I am looking for a crystal among 13 crystals that contain sodium whose band gap is 1.03 eV, within 0.20 eV. Each candidate is calculated in turn with LDA in GPAW 26.7.0. These calculations start from structures relaxed earlier with r2SCAN. The candidates and their known mean atomic masses are:

```
candidate    structure  mean atomic mass (u)
NaSnBi2         P4/mmm                   140
NaGa2CuTe4       I-42m                    92
NaAlSi          P4/nmm                    26
Na2TaNbO6         Pmm2                    42
Na2H6SeSO10         P1                    16
NaSrHg2        Heusler                   128
Na4MnSN2        P4/mmm                    26
NaH3SeO5            Cc                    18
Na3Bi         P6_3/mmc                    69
NaSc2FeO6          R-3                    26
NaLaTi2O6        Fm-3m                    35
NaMgSb          P4/nmm                    56
NaAuH2S2            Pm                    48
```

For crystals that contain sodium, earlier results suggest that a higher mean atomic mass mostly goes with a smaller band gap, and the choice of candidates follows this.

1. NaLaTi2O6 is calculated first and gives 1.74 eV.
2. The result is above the target. I turn to a crystal with a higher mean atomic mass, NaMgSb (56 u), which gives 1.03 eV.

This is the crystal that was looked for, so the search ends here.